**Comparing crystals that contain chromium against a target net spin moment per atom**

This brief searches 9 crystals that contain chromium for one whose net spin moment per atom is 1.12 μB, to within 0.03 μB. Each candidate is calculated in turn with revPBE, using GPAW. The structures used here come from an earlier relaxation with PBE.

Earlier calculations give the density of states near the Fermi level for every candidate, as shown in the table.

```
candidate  structure  DOS within 0.2 eV of the Fermi level (states/eV per atom)
Cr2BiP         P-6m2                                                      0.509
Zn2CrTe3        Imm2                                                      0.421
Cr2CuS4         P2/m                                                      0.533
CrTlS2           R3m                                                      0.367
Cr2AsP         P-6m2                                                      0.629
MnCrO4          Cmmm                                                      0.306
MnCrP2         P-3m1                                                      0.609
Sr2CrO4       I4/mmm                                                      0.396
Hf2CrN3        P-3m1                                                      0.321
```

Among crystals that contain chromium, a higher density of states near the Fermi level mostly goes with a larger net spin moment per atom, according to earlier results. The search uses this to choose the next candidate.

Calculating Hf2CrN3 first gives a net spin moment per atom of 0.33 μB.

The result lies below the target. The next candidate therefore has a higher density of states near the Fermi level: Cr2CuS4, at 0.533 states/eV per atom, which gives 0.73 μB.

Since the value is too low, we turn to Cr2AsP, with a higher density of states near the Fermi level of 0.629 states/eV per atom. The result is 1.12 μB.

The result is close enough to 1.12 μB, so this crystal is the one the search was looking for.